The biaxial strain in the (001) plane that gives SiGeO4 (Cmmm) a chosen minimum direct gap

The search varies the biaxial strain in the (001) plane until the minimum direct gap of SiGeO4 (Cmmm) matches 2.75 eV within 0.01 eV, using PBEsol in VASP 6.6.1. Runs are possible at 0, +0.8, +1.6 and +2.4 % only.

At 0 %, the first calculation gives 3.04 eV.
The first result, from a setting at the end of the range, lies above the target. The remaining settings all lie on one side, and the search picks +1.6 % from them. This run returns 2.84 eV.
A straight line through the two latest results meets the target near +2.32 %. The closest available setting is +2.4 %, which gives 2.76 eV.
The value falls within the tolerance of the target, which ends the search.